### Searching crystals that contain palladium for a given maximum atomic spin moment

Which of 13 crystals that contain palladium has a maximum atomic spin moment of 6.794 μB, within 0.100 μB? To answer this, the candidates are calculated one at a time with PBE in VASP 6.6.1.

The following table collects known values. It lists the density of states near the Fermi level of each candidate, as found in earlier calculations.

```
candidate,structure,DOS within 0.2 eV of the Fermi level (states/eV per atom)
NiPd,C2/m,1.55
Fe2CoPd,P-6m2,1.26
Mn2Fe3Ni4Pd,P4mm,0.78
Ni3Pd,Pmmm,1.69
Fe2Ni3Pd2Pt,Pmm2,0.84
Ni3Pd,P-6m2,2.13
MnFe3Co2Pd2,P4mm,0.60
MnPd3,I4/mmm,0.87
PrInPdO4,I4mm,0.63
FePd3,Pmmm,0.78
GdPdRuSi2,I-4m2,0.50
Fe2Ni2PdPt,P2/m,0.86
CrNiPdPt,Cmmm,1.21
```

Earlier results for crystals that contain palladium show that those with a higher density of states near the Fermi level mostly have a smaller maximum atomic spin moment. This guides the choice.

1. The search starts with CrNiPdPt. It gives 2.384 μB.
2. The result is too low. The next candidate is GdPdRuSi2, with a lower density of states near the Fermi level of 0.50 states/eV per atom. It gives 6.800 μB.

This crystal fits. Two runs were made in all.